## Finding the strain along [1-100] under uniaxial stress that gives Zr3NbC4 (R-3m) a chosen mean nearest-neighbour distance

We want to know the strain along [1-100] under uniaxial stress at which Zr3NbC4 (R-3m) has a mean nearest-neighbour distance of 2.2966 Å, to within 0.0008 Å. The runs below were done with PBE in VASP. Keep in mind that runs exist for -1.2, 0, +1.2 and +2.4 % only.

The first run, at +1.2 %, gives 2.3120 Å.

Given that the value is too high and that stretching a crystal usually moves its atoms apart, the appropriate next setting is -1.2 %. It yields 2.2961 Å. That is close enough to the target of 2.2966 Å, and the search ends after two runs.